## Locating a specified mean nearest-neighbour distance among crystals of space group P4/mmm

Which of 12 crystals of space group P4/mmm has a mean nearest-neighbour distance of 2.4971 Å within 0.0400 Å? Candidates are calculated one at a time with LDA in Quantum ESPRESSO 7.5. Each candidate's mean atomic mass is available in advance, as listed:

```
candidate   mean atomic mass (u)
La2TiRuO6                     52
WBrO2                         74
Ga2CoNi                       64
CsBr2F                        78
SrZrAl2O6                     33
ZrMoN2                        54
HfTiPC                        67
KLiPb2Cl6                     67
Ta2PtW                       185
Sr2VMoO6                      42
CsLiPb2Cl6                    77
RbLiPb2Cl6                    72
```

Earlier results for crystals of space group P4/mmm show that a higher mean atomic mass mostly goes with a larger mean nearest-neighbour distance. This guides the choice among crystals of space group P4/mmm.

First run: WBrO2, giving 2.0527 Å.

To raise the value, a crystal with a higher mean atomic mass is taken: CsBr2F, at 78 u. Its result is 2.5017 Å.

This is the crystal sought, and the search ends.